At which strain along [001] under uniaxial stress does the maximum zone-centre phonon frequency without LO shift of ZrO2 (I4_1/amd) come to 623.22 cm⁻¹, within 0.80 cm⁻¹? Calculations with PBEsol, run in VASP, are used to find out. Calculations are available only at -1.5, 0, +1.5 and +3 %.

At 0 %, the first calculation gives 617.85 cm⁻¹. The value is below the target. One run alone does not indicate the direction, so a second is made at +3 %, giving 627.81 cm⁻¹.

On a linear estimate from the two latest runs, the target lies near +1.6 %. The nearest setting is +1.5 %, giving 622.86 cm⁻¹. This lies within the tolerance, so the search ends here.